The aim of this part is to find the biaxial strain in the (100) plane at which the strain normal to the plane of ZnHg2Te3 (C2) reaches 0.8 %, to within 0.2 %, using PBEsol calculations in the unnamed plane-wave code. Only the settings -2, -1, +1 and +2 % were available for the runs.

A first run was made at +2 % and gave -1.6 %. It is known that a crystal that is stretched in a plane usually gets thinner across it. As the current value was too low, this pointed towards -1 %, and that run returned 0.9 %. This meets the target of 0.8 % within the tolerance, which brought the search to an end. By interpolating between the runs, exactly 0.8 % would correspond to a setting of about -0.88 %.